The question was which of 12 crystals that contain indium had a band gap of 0.510 eV, within 0.040 eV. We calculated the band gap one candidate at a time, with LDA in CP2K. The geometries came from an earlier relaxation with r2SCAN. What we knew going in was the mean atomic mass of each candidate, shown below.

```
candidate	structure	mean atomic mass (u)
Ga3InP4	P-43m	56
GaInP2	P-4m2	62
Ga2In3P5	Imm2	64
La2InNi2	P4/mbm	102
In2AsN	R3m	80
In4Ni3Ag	Im-3m	93
Al2GaInN4	Cm	37
AlGaIn8As10	Cm	88
GaIn5As6	P-4m2	91
GaIn5P6	P-4m2	69
AlIn3N4	Pm	53
InCu3	P6_3/mmc	76
```

Among crystals that contain indium, earlier results showed a higher mean atomic mass mostly going with a smaller band gap, and that guided which candidate we picked.

1. We picked GaIn5P6 to start with, and it came out at 0.416 eV.
2. That was too low, so the next crystal had a lower mean atomic mass. It was GaInP2, with 62 u, and it gave 0.672 eV.
3. We drew a straight line through the last two points, which hit the target at a mean atomic mass of about 66 u. The closest remaining candidate was Ga2In3P5 (64 u), and it came out at 0.605 eV.

So this is where the search ended. From the results so far and the rule we followed, the crystal we wanted should have had a mean atomic mass between 64 u and 69 u, but none of the untried candidates fell in that range. The closest we got was GaIn5P6, at 0.416 eV, and that was after three runs.